At which share of Sc replaced by Al does ScN (rock salt) reach a longitudinal speed of sound of 9.676 km/s, within 0.090 km/s? We answer that by running PET-OMAD-S calculations in UPET 0.3.1. Keep in mind that the choices are 0, 50, 75 and 100 %. We can't do a run at any other setting.

At 100 %, the result is 11.554 km/s. Too high on the first try, and that was at the end of the range, so there is nothing further in that direction. We go to 75 %, which comes out at 11.140 km/s. The last step went the right way but not far enough, so we go further, to 0 %. That gives 9.687 km/s. That lands inside the tolerance around the target of 9.676 km/s, so we stop.

Here is the whole sequence of runs, first to last.

| share replaced (%) | longitudinal speed of sound (km/s) |
|---|---|
| 100 | 11.554 |
| 75 | 11.140 |
| 0 | 9.687 |